Candidates are 11 crystals of space group Fm-3m. Want density of states near the Fermi level at 0.52 states/eV per atom, within 0.04 states/eV per atom. PBE in Elk, one at a time. Before these runs, all structures were relaxed with PBEsol.

Candidates and their mean atomic mass, known in advance:

| candidate | mean atomic mass (u) |
|---|---|
| AlW3 | 145 |
| Li3Hg | 55 |
| AuPt7 | 195 |
| Li3Pb | 57 |
| Li3Zn | 22 |
| TaW3 | 183 |
| Li3Pt | 54 |
| NbFe3 | 65 |
| TaNb3 | 115 |
| CuPt7 | 179 |
| AgPt7 | 184 |

For crystals of space group Fm-3m, a higher mean atomic mass mostly goes with a higher density of states near the Fermi level. That is from earlier results. We use it to pick the next candidate.

First calculation, Li3Pb: 0.31 states/eV per atom. This is below the target, so a crystal with a higher mean atomic mass is next: NbFe3, with 65 u. It gives 0.49 states/eV per atom. The crystal we looked for is found. The search ends.